# Matching a target formation energy within crystals that contain vanadium

Among 11 crystals that contain vanadium, you look for a formation energy of −1.42 eV/atom, with a tolerance of 0.04 eV/atom. The calculations run one by one in ABINIT 10.8.3 with PBEsol. The mean atomic mass is known for all candidates and appears in the following table.

```
candidate   structure  mean atomic mass (u)
VN          rock salt                 32.47
TiVN2           P-3m1                 31.71
Nb3V3S8            Pm                 49.14
VAlS4             I-4                 34.36
V7Rh            Im-3m                 57.44
TiNbVMoSi4       Pmm2                 50.00
VW2MoC4          Pmm2                 70.33
ZrTiVSi3         Amm2                 45.71
V7Pt            Im-3m                 68.96
VMoC              R3m                 52.97
Nb3VN4          P-6m2                 48.21
```

Among crystals that contain vanadium, those with a higher mean atomic mass mostly have a higher formation energy in earlier results, and this guides our choice.

The first candidate is VW2MoC4, and its formation energy comes out as −0.22 eV/atom. The value is too high. Next is VAlS4, whose mean atomic mass of 34.36 u is lower, and the result is −0.73 eV/atom. Since the value exceeds the target, TiVN2 comes next, with a lower mean atomic mass of 31.71 u. It gives −1.45 eV/atom. The value is close enough to −1.42 eV/atom, so this crystal is the answer.